### A crystal with a given formation energy among crystals of 5 elements

Among 13 crystals of 5 elements, we look for one with a formation energy of -1.3042 eV/atom, to within 0.0700 eV/atom. Candidates are calculated one after another with PBE in VASP. From earlier calculations, the candidates have the following volumes per atom:

| candidate | structure | volume per atom (Å³) |
|---|---|---|
| Al2GaInSb2As2 | Fmm2 | 28.153 |
| ZrHfTiGeO8 | Pmmm | 11.579 |
| Ta2Nb2TeC2S | Pmn2_1 | 14.957 |
| Al8Ni2Cu4IrRu | Immm | 13.104 |
| Al3Ga3Bi2SbAs3 | Cm | 27.689 |
| Zn3Sn2PbAs5P | I2_12_12_1 | 26.216 |
| MgIn2Cd2SiO8 | Cm | 13.120 |
| Sc2Ga2SbAsP2 | Pmm2 | 26.410 |
| Al2GaInCu4O8 | P2/m | 11.538 |
| MgMn6AlGa2As3 | P-6m2 | 14.463 |
| YSc4Al4InN10 | P-1 | 10.856 |
| Al2In2SbAs2N | Pmm2 | 23.557 |
| Al2Ga2SbAs2P | P2 | 24.431 |

Among crystals of 5 elements, a larger volume per atom mostly goes with a higher formation energy, as earlier results show. The search uses this to pick candidates.

The calculation for Al2Ga2SbAs2P, the first candidate, gives -0.3378 eV/atom. Too high, so we move to a smaller volume per atom. For Ta2Nb2TeC2S, with 14.957 Å³, the result is -0.2676 eV/atom. The rule of thumb fails for Ta2Nb2TeC2S, whose result moved away from the target. The volume per atom is therefore not the only thing that counts. To bring the value down, I picked YSc4Al4InN10, with a smaller volume per atom (10.856 Å³), and got -1.2605 eV/atom. The match is within the tolerance, so the search over crystals is complete.